Runs with PBEsol in CP2K are to find the biaxial strain in the (001) plane at which the in-plane stress of IrWO5 (Amm2) is 6.571 GPa, within 0.900 GPa. Settings other than -1.6, -0.8, +0.8 and +1.6 % cannot be run.

The first setting, −0.8 %, gives −5.075 GPa.

Because more stretching needs more tensile stress and the current value is too low, +0.8 % is tried next. It gives 4.862 GPa.

Moving further the same way, to +1.6 %: 9.149 GPa.

+0.8 % and +1.6 % are neighbouring settings, and the target of 6.571 GPa falls between their results, yet neither result is within tolerance. The search ends without a match. The closest result is 4.862 GPa, for +0.8 %. Linear interpolation puts the target at about +1.12 %.